# Searching among crystals of space group R3m for a given minimum optical phonon frequency

With MACE-MPA-0 in MACE, the minimum optical phonon frequency of 9 crystals of space group R3m is calculated in turn to find one within 4.00 cm⁻¹ of 60.50 cm⁻¹. For each candidate, the volume per atom is known from earlier calculations:

```
candidate   volume per atom (Å³)
Y2Ni3SbCl                  18.78
AlCuO2                     11.57
MgCd4S5                    25.65
ZrHf4C4O                   12.53
Al2PN                      15.16
Li2Ta3MnO8                 11.98
TiSiC2                     11.79
ZrTiSn2O6                  14.36
Al3CoCu3                   12.94
```

Among crystals of space group R3m, a larger volume per atom mostly goes with lower values of minimum optical phonon frequency, according to earlier results. The search uses this. First comes Li2Ta3MnO8, which gives 73.76 cm⁻¹. The value is too high, so Al3CoCu3 is tried next for its larger volume per atom of 12.94 Å³. It gives 57.68 cm⁻¹. This is the crystal that was looked for, and the search ends.